# Which of the crystals of space group Imm2 comes closest to a target effective hole mass?

We look for a crystal with an effective hole mass of 1.980 mₑ, give or take 0.040 mₑ, among 12 crystals of space group Imm2. The calculations use PBE in VASP 6.6.1 and are done for one candidate at a time.

Before the search, we gather the minimum direct gap of each candidate from earlier calculations into a table.

| candidate | minimum direct gap (eV) |
|---|---|
| Sc2GaIn2Sb5 | 0.6 |
| SnPb2Te2Se | 0.7 |
| Al6GaAs6N | 1.0 |
| Ga2B3PN4 | 1.0 |
| Y2Sc3Al2N7 | 0.7 |
| Mg3ZnO4 | 2.7 |
| BaTiAl2O6 | 2.1 |
| Al5Sb4As | 0.9 |
| Ga3In2P5 | 0.9 |
| Mg3Zn5O8 | 1.6 |
| InBiTeS2 | 1.4 |
| Al5Sb2As3 | 0.8 |

Earlier calculations on crystals of space group Imm2 show that the effective hole mass mostly increases with the minimum direct gap. This rule, which we apply only to crystals of space group Imm2, guides the choice. A calculation for SnPb2Te2Se comes first and yields 0.232 mₑ. The result is below the target. The next candidate should have a larger minimum direct gap, so we take BaTiAl2O6 (2.1 eV) and obtain 1.210 mₑ. This is too low, so we turn to a crystal with a larger minimum direct gap: Mg3ZnO4, with 2.7 eV. It gives 1.975 mₑ. We have found the crystal we were looking for, which ends the search.